I want to find the pressure at which the lattice parameter a of TiSi2 (Fddd) reaches 4.69 Å, within 0.01 Å, using LDA calculations in CP2K. The settings open to me are 0, 4, 8 and 12 GPa, and nothing else.

First setting tried: 0 GPa. Result: 4.73 Å. Result is too high. From physics, pressure usually shortens the lattice parameters. Next I ran 4 GPa, and it gave 4.69 Å. This one is within tolerance: 4.69 Å at 4 GPa, after two runs.